Determination of the biaxial strain in the (0001) plane required for a target density in ScAlInN3 (P3m1)

The density of ScAlInN3 (P3m1) was calculated with UPET 0.3.1 at the PET-OMat-S level for several values of the biaxial strain in the (0001) plane, until a value of 5.576 g/cm³ was reached within 0.010 g/cm³. Runs can be performed only at the settings -1, 0, +1 and +2 %, and no intermediate values are accessible.

A first run at 0 % gave 5.757 g/cm³. The value obtained so far was too high. Since stretching a crystal usually lowers its density, the search moved to +2 %, which gave 5.582 g/cm³. Agreement within the tolerance was thereby reached after two runs, and the search was ended.